The thickness of a film with (110) faces that brings MnCo (CsCl type) to a chosen maximum atomic spin moment

At what thickness of a film with (110) faces does the maximum atomic spin moment of MnCo (CsCl type) reach 3.11 μB, within 0.01 μB? Calculations with PBEsol in SIESTA answer the question. Runs were possible at a fixed set of values, namely 4, 6, 7.9 and 9.9 Å.

At 9.9 Å, the first calculation yields 3.36 μB. Starting at one end of the range gave a value above the target. The search can now only go in one direction. It continues with 7.9 Å. The result there is 3.35 μB. The value moved toward the target but did not reach it. The next run, at 4 Å, goes further. It gives 3.11 μB. It lies within the tolerance of the target. No further run is needed.